The strain normal to the plane of Al3Pt5 (Pbam) should come to -1.219 %, within 0.300 %. Runs with PET-OMat-S in UPET search for the biaxial strain in the (001) plane that gives it. We can run at -2.4, -1.2, +1.2 and +2.4 % only.

The search starts at +2.4 %, which gives -2.755 %. The value so far is too low. Since a crystal that is stretched in a plane usually gets thinner across it, the next run uses -1.2 %, which gives 1.426 %.

A straight line through the last two runs reaches the target at about +1.1 %. The nearest available setting, +1.2 %, gives -1.384 %. With this result inside the tolerance, the search is complete.